# Picking a crystal by its change in volume per atom from among point defects in crystals that contain tungsten

Using PBE+D3(BJ) in GPAW 26.7.0, I searched 12 point defects in crystals that contain tungsten for a change in volume per atom of 0.974 %, within 0.100 %, one calculation at a time. I started from earlier calculations, which provide the distance to the site's neighbours of every candidate, as listed below.

```
candidate   crystal structure                      defect  mean distance to neighbours (Å)
W3MoTe4Se4               Pmm2                    12.5% Bi                             2.87
WTeS                    P-6m2  Sb-doped, cell of 24 atoms                             2.77
W3SeS5                     Cm  Ta-doped, cell of 27 atoms                             2.46
W2Mo2Se5S3               P3m1   V-doped, cell of 36 atoms                             2.42
W2TeSe3                  P3m1                    16.7% Sb                             2.84
ReW2MoS8                 Pmm2  Ta-doped, cell of 24 atoms                             2.44
NbWSe4                  P-3m1  Mo-doped, cell of 36 atoms                             2.54
W4SeS7                     Cm   P-doped, cell of 24 atoms                             2.42
NbWS4                   P-6m2  Bi-doped, cell of 24 atoms                             3.03
TaW2MoS8                 Pmm2  Bi-doped, cell of 24 atoms                             2.65
WMoSeS3                  P3m1                    16.7% Cl                             2.58
WMo3Te4S4                  Pm                       25% P                             2.42
```

For point defects in crystals that contain tungsten, earlier results show a clear tendency: a larger distance to the site's neighbours mostly comes with a larger change in volume per atom. I let this guide the choice.

1. The search opens with V-doped W2Mo2Se5S3, whose change in volume per atom turns out to be −0.562 %.
2. The result is below the target, so I picked WMoSeS3 with 16.7% Cl, whose distance to the site's neighbours is larger at 2.58 Å. It gives 1.032 %.

This is the crystal I was looking for, and the search ends after two runs.